Among 10 crystals of space group I4/mmm, a crystal is sought whose density equals 6.98 g/cm³ to within 0.20 g/cm³. Candidates are calculated one after the other with MACE-MPA-0 in MACE 0.3.16.

The following table gives the mean atomic mass of every candidate, which is known in advance.

| candidate | mean atomic mass (u) |
|---|---|
| Si2Bi2O | 98.03 |
| SrMnSn2 | 94.99 |
| Al8Co | 30.53 |
| CeRu2Si2 | 79.69 |
| BaMn2Bi2 | 133.03 |
| Ni2CuO3 | 38.15 |
| K2MgF4 | 25.50 |
| LaCo2Ge2 | 80.41 |
| SnPb2O4 | 85.30 |
| CaRu2P2 | 60.83 |

In earlier results for crystals of space group I4/mmm, the mean atomic mass and the density mostly rise together: a higher mean atomic mass goes with a higher density. This is used to select candidates.

The first candidate is K2MgF4, whose density comes out as 2.70 g/cm³.

This is too low, so a crystal with a higher mean atomic mass is taken next: Si2Bi2O, whose mean atomic mass is 98.03 u. It gives 5.05 g/cm³.

With the value too low, BaMn2Bi2 is chosen next for its higher mean atomic mass of 133.03 u. Its result is 7.88 g/cm³.

The search ends here without a match. Taken together with the guiding rule, the results so far place the mean atomic mass of the wanted crystal between 98.03 u and 133.03 u, yet none of the untried candidates falls in this interval. The closest result, obtained after three runs, was that of BaMn2Bi2, at 7.88 g/cm³.